Question: at which strain along [100] under uniaxial stress does the density of Fe2Ni9Pt (Cmmm) reach 10.08 g/cm³, within 0.01 g/cm³? We answer it with calculations using PET-OMat-S in UPET 0.3.1. The available settings are -1.6, -0.8, 0, +0.8 and +1.6 %. There are no runs at any other setting.

At +0.8 %, the result is 10.11 g/cm³.

Current value: too high. The physics says that stretching a crystal usually lowers its density, so the next setting is +1.6 %, and it yields 10.08 g/cm³.

That is within the tolerance, so the search stops here.